At what shear strain between [001] and [110] does the mean nearest-neighbour distance of PdPt (I4_1/amd) come to 2.748 Å, within 0.002 Å? This is answered by calculations with PBE, carried out in VASP 6.6.1. The settings covered by the runs are 0, +1.2, +2.4 and +3.6 %. No other settings can be checked with this data.

At 0 %, the first calculation gives 2.786 Å.
The search started at one end of the available settings. That first value is too high, so the remaining candidates all lie on one side, and +1.2 % comes next. Its result is 2.774 Å.
Drawing a straight line through the last two results puts the target near +3.8 %. The closest setting that can be used is +3.6 %, and it gives 2.749 Å.
The result is within the tolerance, so the search stops here.